This report tracks a search: we vary the thickness of a film with (100) faces for LiSc (P4/nmm) until its work function reaches 2.97 eV within 0.01 eV, calculating with PBEsol in the unnamed plane-wave code. We restrict the search to 4.8, 6.4, 8 and 9.6 Å, since the setup allows runs at these settings only.

At 9.6 Å, the first calculation yields 3.15 eV.
At the outermost setting the first run gives a value that is too high. The remaining candidates all lie on one side, and the next run, with 8 Å, gives 3.01 eV.
Still short of the target, we push further to 4.8 Å, which gives 2.97 eV.
That meets the tolerance, and the search for 2.97 eV ends here.